The goal was to identify which of 12 crystals with the rock-salt structure has a density of 5.3 g/cm³ to within 0.2 g/cm³. For this purpose, the density was calculated with PBEsol in VASP, one candidate after another.

For all candidates, the mean atomic mass is available in advance and is summarized below.

| candidate | mean atomic mass (u) |
|---|---|
| YB | 49.86 |
| LiCl | 21.20 |
| NaI | 74.95 |
| TiH | 24.44 |
| AlNi | 42.84 |
| LiF | 12.97 |
| BiTe | 168.29 |
| ZrOs | 140.73 |
| LiBr | 43.42 |
| GeSe | 75.80 |
| MoS | 64.00 |
| AlCo | 42.96 |

Earlier results for crystals with the rock-salt structure show that those with a higher mean atomic mass mostly also have a higher density, and this trend guided the choice among the candidates.

The search started with LiCl, whose density comes out as 2.2 g/cm³. This is below the target, so we turned to a crystal with a higher mean atomic mass, namely GeSe (75.80 u), which gives 5.8 g/cm³. Going by a linear estimate through the last two results, the target lies at a mean atomic mass near 68.22 u. Among the remaining crystals, MoS is closest with 64.00 u, and it gives 7.2 g/cm³. The result for MoS did not follow the expected trend and moved away from the target, a reminder that the mean atomic mass is not all that matters. The search went on from there. As the value lies above the target, the search continued with TiH, which has a lower mean atomic mass of 24.44 u and gives 4.6 g/cm³. A straight line through the last two results puts the target at a mean atomic mass of about 35.09 u. Of the candidates left, AlNi comes nearest, with 42.84 u. It gives 5.1 g/cm³. The crystal thus meets the target of 5.3 g/cm³ within the tolerance and is the one the search was aimed at.